# The bulk modulus of crystals of space group C2/m that contain oxygen: selecting a candidate with a desired value

Among 10 crystals of space group C2/m that contain oxygen, a crystal is sought with a bulk modulus of 40.5 GPa, within a tolerance of 3.0 GPa. The bulk modulus of each candidate is calculated in turn with PBE, using the unnamed plane-wave code. The table below lists the formation energy of each candidate, taken from earlier calculations.

```
candidate,formation energy (eV/atom)
Cd2P2O7,-1.886
Cd2Sb2O7,-1.179
LaInCu2O4,-1.658
KZr2BiO6,-2.504
TiNbV2O8,-2.570
Cd2As2O7,-1.224
MgSiO3,-2.750
Cd2Bi2O7,-0.798
Li7InO4,-1.407
Y2Si2O7,-3.225
```

In earlier results for crystals of space group C2/m that contain oxygen, the formation energy and the bulk modulus mostly move in opposite directions, those with a higher formation energy having a lower bulk modulus. This serves as a guide to the choice.

For MgSiO3, the first candidate, the calculation yields 115.7 GPa.

This result is too high, so a crystal with a higher formation energy is taken next: Li7InO4, with a formation energy of -1.407 eV/atom. It gives 40.1 GPa.

With this value, the crystal meets the target of 40.5 GPa and the search is complete after two runs.